### Adjusting biaxial strain in the (10-10) plane in Co4Si3Ge (R3) until the volume per atom matches the target

I want to find the biaxial strain in the (10-10) plane at which the volume per atom of Co4Si3Ge (R3) reaches 10.543 Å³, within 0.020 Å³, using PBEsol calculations in GPAW. The settings open to me are -3.6, -2.4, -1.2 and 0 %, and nothing else.

Starting at 0 %, I get 10.972 Å³.

The current value is too high, and stretching a crystal usually gives it more volume. That points me to -2.4 %, which came out at 10.668 Å³.

A straight line through the last two runs reaches the target at about -3.4 %. The nearest setting available is -3.6 %, which gives 10.530 Å³.

Good enough: the result is within tolerance, and I made three runs in total.